The task is to find a share of S replaced by Cl for HfS2 (CdI2 type). At that share of S replaced by Cl, the lattice parameter c should be 5.969 Å, within 0.001 Å. Calculations with r2SCAN+D3(BJ)-ATM in the unnamed code answer this. The settings at which a calculation may be performed are restricted to 0, 5.56, 12.5 and 25 %.

Start at 5.56 %. The result is 5.946 Å. The result falls short of the target. A second run is needed to find the direction. At 0 % the value is 5.918 Å.

A linear estimate puts the target near 10.1 %. The nearest setting available is 12.5 %. There the result is 5.969 Å. The target is 5.969 Å, and this is within the tolerance. We stop here.